Task: among 10 crystals that contain aluminium, locate one whose mean nearest-neighbour distance lies within 0.0200 Å of 2.4872 Å. Each candidate gets its own PET-OMat-S calculation in UPET. For guidance we list the known mean atomic mass of each candidate:

<table>
<tr><th>candidate</th><th>mean atomic mass (u)</th></tr>
<tr><td>Al3Sb2As (Cm)</td><td>66.6</td></tr>
<tr><td>LiAlAg2 (Heusler)</td><td>62.4</td></tr>
<tr><td>Zn2Al2Pd5Pt7 (I-42m)</td><td>130.1</td></tr>
<tr><td>Al2BAs2P (P3m1)</td><td>40.9</td></tr>
<tr><td>AlNi (WC type)</td><td>42.8</td></tr>
<tr><td>AlGa2In2As5 (Cm)</td><td>77.1</td></tr>
<tr><td>Ti3Al6Ni2W (P2/m)</td><td>50.6</td></tr>
<tr><td>Ti2TaAl11Ni2 (P4mm)</td><td>43.2</td></tr>
<tr><td>Al2O3 (Ia-3)</td><td>20.4</td></tr>
<tr><td>YZr2Al3Ni3 (Ima2)</td><td>58.7</td></tr>
</table>

Within crystals that contain aluminium, earlier results show that a higher mean atomic mass mostly means a larger mean nearest-neighbour distance. The search relies on this rule for these crystals only.

1. The calculation for LiAlAg2, our first pick, gives 2.7442 Å.
2. The result lies above the target. Next is Al2BAs2P, whose mean atomic mass is lower (40.9 u), and it yields 2.2529 Å.
3. We fit a straight line to the last two results and find a mean atomic mass of about 51.2 u. Among the rest, Ti3Al6Ni2W (50.6 u) is nearest. It gives 2.5664 Å.
4. The linear estimate from the last two results points to a mean atomic mass near 48.1 u. The closest remaining candidate is Ti2TaAl11Ni2, at 43.2 u. Result: 2.7056 Å.
5. Ti2TaAl11Ni2 goes the wrong way despite its mean atomic mass. The mean atomic mass alone does not decide the outcome, and the search goes on. We need a lower value and turn to AlNi, with a lower mean atomic mass of 42.8 u. It returns 2.4796 Å.

This crystal is the one the search looks for, so it stops here.